The question here is at which strain along [0001] under uniaxial stress the transverse strain of TaWN2 (P3m1) reaches -1.00 %, within 0.10 %. I answered it with r2SCAN calculations in VASP. Keep in mind that we can run it at -2, -1, +1 and +2 %, and at no other setting.

I started at -1 %, which gave 0.51 %.

Up to now the value is too high. It is known that a crystal that is stretched in one direction usually shrinks across it. Following that, the search moves on to +2 %, where the result is -0.97 %. That meets the target within the tolerance, so there was no need to go further. In all, the search used two runs.